# Ti2PN (P4/mmm): choosing the pressure to reach a given mean nearest-neighbour distance

Calculations with VASP at the PBE level were used to find the pressure for which the mean nearest-neighbour distance of Ti2PN (P4/mmm) lies within 0.002 Å of 2.293 Å. I could run the calculations only at the following settings: 0, 3, 6, 9 and 12 GPa.

The first run, at 0 GPa, gave 2.330 Å.

The last result was too high, and because pressure usually brings the atoms closer together, the following run used 3 GPa. It returned 2.317 Å.

From a straight line through the previous two runs, I estimated about 8.5 GPa. The nearest setting available was 9 GPa, where the value came out as 2.293 Å.

The result meets the target of 2.293 Å within the tolerance, which ended the search after three runs.

The complete sequence of runs is given below.

\begin{tabular}{lr}
\hline
pressure (GPa) & mean nearest-neighbour distance (Å) \\
\hline
0 & 2.330 \\
3 & 2.317 \\
9 & 2.293 \\
\hline
\end{tabular}